Using tblite 0.8.0 with GFN1-xTB, we search for the biaxial strain in the (0001) plane giving TiO (P-62m) a volume per atom of 10.19 Å³, within 0.02 Å³. We can run at -1.5, -0.75, 0, +0.75 and +1.5 % only.

First, at 0 %: 10.09 Å³.
So far the result is too low. Given that stretching a crystal usually gives it more volume, +1.5 % is the natural next step, and it gives 10.31 Å³.
Linearly, the last two runs point to about +0.68 %. Running at +0.75 %, the nearest available, yields 10.20 Å³.
This lies within the tolerance of the target, so the search ends after three runs.